This search aimed to find the strain along [100] under uniaxial stress that brings the density of LiAg3Pd2H4 (Amm2) to 8.07 g/cm³, within 0.01 g/cm³. All runs used r2SCAN in VASP 6.6.1. Only the settings -1, 0, +1 and +2 % were available for the runs.

A first run was made at 0 % and gave 8.11 g/cm³. Because stretching a crystal usually lowers its density and the last result was too high, the next setting followed directly: +1 %. Its run gave 8.07 g/cm³. This was close enough to 8.07 g/cm³, which ended the search after two runs.